For ReMoTeSe3 (P3m1), the pressure giving a lattice parameter c of 12.40 Å (within 0.03 Å) is determined by rev-vdW-DF2 calculations in VASP. Runs can be made at 0, 1.5, 3 and 6 GPa and at no other settings.

The run at 0 GPa comes first and gives 12.98 Å. The current value is too high, and pressure usually shortens the lattice parameters. The search therefore moves to 1.5 GPa, which yields 12.75 Å.

A straight line through the two latest results meets the target near 3.8 GPa, so 3 GPa is run next. It gives 12.60 Å. A linear estimate from the last two runs gives about 5.0 GPa. The closest setting available is 6 GPa, which yields 12.41 Å. This satisfies the target within tolerance, and the search ends.